This search fixes the biaxial strain in the (111) plane for which ZrN (rock salt) reaches a volume per atom of 11.7 Å³, give or take 0.1 Å³. Calculations: r2SCAN, VASP. The setup allows runs at -2.4, -1.6, -0.8 and 0 % and at no other settings.

We start at 0 % and get 12.1 Å³. The current value is too high. Because stretching a crystal usually gives it more volume, the search continues with −1.6 % and gets 11.9 Å³.

The value moves toward the target but does not reach it, so we go further to −2.4 %: 11.7 Å³. This meets the target of 11.7 Å³, so no further runs are needed.

All runs so far appear here in order:

| strain (%) | volume per atom (Å³) |
|---|---|
| 0 | 12.1 |
| −1.6 | 11.9 |
| −2.4 | 11.7 |